Which of 15 crystals that contain sulfur has a density of 2.7 g/cm³, within 0.2 g/cm³? The density is calculated with MACE-MPA-0+D3(BJ) in MACE 0.3.16, one candidate at a time.

The mean atomic mass of each candidate is known beforehand. The values are:

| candidate | mean atomic mass (u) |
|---|---|
| SrBiS2F (P4/nmm) | 75.9 |
| CSO (R3m) | 20.0 |
| Li2GeS3 (Cmc2_1) | 30.4 |
| CuSiPS (R3m) | 38.7 |
| Zr2SeS3 (Cm) | 59.6 |
| Cu2ZnSnS4 (I-42m) | 54.9 |
| Mg2CdSeS2 (Cmc2_1) | 50.7 |
| Ag2S (P2_12_12_1) | 82.6 |
| PtSnS4 (P3m1) | 73.7 |
| Mo2TeS3 (P-3m1) | 69.3 |
| W2TeSeS2 (P3m1) | 106.4 |
| Ga2In2TeS3 (R3m) | 74.1 |
| ZnHg2SeS2 (P3m1) | 101.6 |
| WTeS (Cm) | 114.5 |
| Sb2TeSeS (P2_1/m) | 96.4 |

For crystals that contain sulfur, earlier results indicate that a higher mean atomic mass mostly goes with a higher density. The search uses this relation. The first candidate is W2TeSeS2. Its density comes out as 8.7 g/cm³. The value is too high. Moving to a lower mean atomic mass, we calculate Li2GeS3, whose mean atomic mass is 30.4 u, and obtain 2.6 g/cm³. This matches the target of 2.7 g/cm³ within the tolerance. The crystal sought has been found.